Finding a crystal with a chosen mean nearest-neighbour distance among crystals of four elements

Among 9 crystals of four elements, one is sought whose mean nearest-neighbour distance is 2.20 Å within 0.02 Å. Calculations with PET-OMat-S+D3(BJ) in UPET are run on one candidate after another. For guidance, here is the known mean atomic mass of each candidate.

```
candidate    structure  mean atomic mass (u)
RbYTeO            Pmm2                    79
Cs2Cd3As2Se     P6/mmm                   104
ZrSn3Se5S3          Pm                    78
Li6HS2Cl            C2                    14
RbTiCuN2         P-4m2                    45
YAl2InN4          Pmm2                    39
ZrHfSn2Se8          C2                    95
Mg2SiSnN4         Aem2                    31
Ga7InTe3Se5       P3m1                    86
```

Earlier results for crystals of four elements show that those with a higher mean atomic mass mostly have a larger mean nearest-neighbour distance. We use this to choose the next candidate.

First up is Ga7InTe3Se5, with a mean nearest-neighbour distance of 2.53 Å.

That is too high, so next is a crystal with a lower mean atomic mass. This is RbTiCuN2, at 45 u, and it gives 2.19 Å.

Found it after two runs. The search ends.